For ScAl3 (Cu3Au type), the biaxial strain in the (111) plane was sought at which the calculated density equals 3.06 g/cm³ within 0.01 g/cm³. All runs used PBEsol in the unnamed code. Runs are restricted to 0, +0.8, +1.6 and +2.4 %.

At +2.4 %, the initial value is 2.98 g/cm³. So far the result is too low, and stretching a crystal usually lowers its density. The search therefore moves to +1.6 %, where the value is 3.02 g/cm³. A straight line through the last two runs reaches the target at about +0.80 %. The nearest available setting is +0.8 %, which gives 3.06 g/cm³. With this value inside the tolerance, the search is complete.